# The transverse strain of HfSi2O6 (C222) as a function of strain along [010] under uniaxial stress

This section reports on a search for the strain along [010] under uniaxial stress at which HfSi2O6 (C222) attains a transverse strain of 0.659 %, with a tolerance of 0.070 %. All runs use MACE-MPA-0+D3(BJ) in MACE 0.3.16. The runs are restricted to -2, -1, +1 and +2 %, and no other settings are available.

The initial run was made at −1 % and produced 0.352 %. It is established that a crystal that is stretched in one direction usually shrinks across it. Given that the value so far is too low, the next setting to examine is −2 %, and its result is 0.699 %.

The search is therefore complete, having required two runs in total. If the runs are interpolated, 0.659 % exactly is expected at approximately −1.88 %.